Pressure needed for a chosen minimum direct gap in MgZn3O4 (Pm)

We look for the pressure at which MgZn3O4 (Pm) has a minimum direct gap of 1.20 eV, within 0.01 eV. The runs use WC in Quantum ESPRESSO 7.5. The relaxed structures come from PBE. Calculations exist for 0, 2, 4, 6 and 8 GPa and for no other settings.

We start at 0 GPa. The result is 1.16 eV. After a first run at the end of the range that came out too low, only one direction is left. 4 GPa gives 1.23 eV.

A straight line through the last two runs reaches the target near 2.3 GPa. The closest available setting is 2 GPa, which gives 1.19 eV. That is close enough to 1.20 eV. The search stops after three runs.